# Selecting the biaxial strain in the (100) plane for a given band gap in TiSnPb2O6 (Pmm2)

At which biaxial strain in the (100) plane does the band gap of TiSnPb2O6 (Pmm2) come to 1.773 eV, within a tolerance of 0.010 eV? Calculations with PBE, carried out in GPAW, are used to answer this. Runs were possible at -1.5, -0.75, 0, +0.75 and +1.5 % only, and the discussion below is confined to these settings.

Beginning at 0 %, the first run returns 1.891 eV. The value lies above the target. To establish the direction of the dependence, the calculation is repeated at -0.75 %, where the result is 1.948 eV. From the last two runs, a linear estimate gives about +1.55 %. Of the available settings, +1.5 % lies closest, and it yields 1.775 eV. The deviation from the target is within the tolerance. The search is accordingly complete after three runs.